### Which pressure gives Ga5Te3S2 (I4/mmm) the volume per atom we want

Goal: find the pressure at which the volume per atom of Ga5Te3S2 (I4/mmm) is 21.6 Å³, give or take 0.1 Å³. The calculations are done with PBE+D3(BJ) in VASP 6.6.1. Runs can only be done at the following settings: 0, 1, 2 and 4 GPa.

At 0 GPa, the first calculation gives 22.3 Å³. We know that pressure lowers the volume per atom. With the current value too high, that points toward 1 GPa, which comes out at 21.9 Å³. The last two runs, joined by a straight line, point to about 1.7 GPa. So we take 2 GPa, the closest available setting, which gives 21.5 Å³. This is close enough to the target of 21.6 Å³, which ends the search after three runs.